I looked for a crystal among 10 crystals of space group Pm-3m whose effective electron mass is 0.57 mₑ, allowing 0.01 mₑ either way, using r2SCAN in VASP on one candidate at a time.

Earlier calculations give the following band gap for the candidates:

```
candidate  band gap (eV)
Ca3ZnF8             5.83
CaPb3F8             4.84
Sr3CaSe4            2.62
Mg4SeO3             4.06
Na4Br3Cl            5.22
Li4I3Br             4.90
BaMg3O4             0.81
Sr4SeS3             2.83
K3SeF               2.95
SrPb3S4             0.80
```

Earlier results for crystals of space group Pm-3m show that those with a larger band gap mostly have a larger effective electron mass. I use this to guide the choice. The first run, on BaMg3O4, gives 0.27 mₑ. The value falls short, so the next candidate is Sr3CaSe4, with the larger band gap of 2.62 eV. I get 0.40 mₑ. Drawing a straight line through the two most recent results, the target corresponds to a band gap of roughly 4.99 eV. Of the candidates left, Li4I3Br (4.90 eV) is nearest, and its result is 0.35 mₑ. Li4I3Br did not behave as the rule of thumb predicts and moved the value away from the target. I conclude that the band gap is not everything and continue. To bring the value up I go to a larger band gap: Ca3ZnF8 at 5.83 eV gives 0.57 mₑ. The result is close enough to 0.57 mₑ, which makes this the crystal I was after.